A crystal with a maximum zone-centre phonon frequency without LO shift of 188.07 cm⁻¹, within a tolerance of 5.00 cm⁻¹, is sought among 8 crystals of space group P3m1 that contain tellurium. Calculations are performed one crystal at a time, with PBE+D3 in SIESTA.

The volume per atom of each candidate is known from earlier calculations and is listed below.

```
candidate	volume per atom (Å³)
ZnPbTe2	36.983
Cd2HgTe3	35.599
Ga4TeSeS2	25.138
InAuTeSe	30.862
MgZnHgTe3	32.765
Zn2TeSe	26.418
Cd2PbTe3	39.122
In4TeSeS2	30.070
```

The choice of candidates is guided by earlier results for crystals of space group P3m1 that contain tellurium, in which a larger volume per atom mostly goes with a lower maximum zone-centre phonon frequency without LO shift. The search begins with Ga4TeSeS2, giving 321.43 cm⁻¹. Since the value was above the target, ZnPbTe2 was tried next, with a larger volume per atom of 36.983 Å³. The result was 190.68 cm⁻¹. This is within the tolerance of the target, so this crystal is the one sought, and the search was ended after two runs.